Locating a wanted volume per atom among crystals of space group P4/nbm

The question addressed here is which of 9 crystals of space group P4/nbm has a volume per atom of 8.4 Å³, within 0.5 Å³. The volume per atom is calculated with PBE in VASP 6.6.1 for one candidate at a time. For all candidates the mean atomic mass is known in advance, as the following table shows.

```
candidate  mean atomic mass (u)
BaSn2PbO6                    68
AuBi4                       207
LaAl2BiO6                    50
Tb2Ga12Ni                    81
GeCO4                        25
ZrHfSe4                      98
ZrHfS4                       66
Dy2Al12Ni                    47
ZrHfO4                       56
```

The choice of candidates is guided by earlier results for crystals of space group P4/nbm, in which the volume per atom is mostly larger where the mean atomic mass is higher.

Starting with BaSn2PbO6, the calculation gives a volume per atom of 14.4 Å³. Since this is too high, a crystal with a lower mean atomic mass is taken next: GeCO4, with a mean atomic mass of 25 u, which gives 8.1 Å³. It follows that this is the crystal being looked for, found after two runs.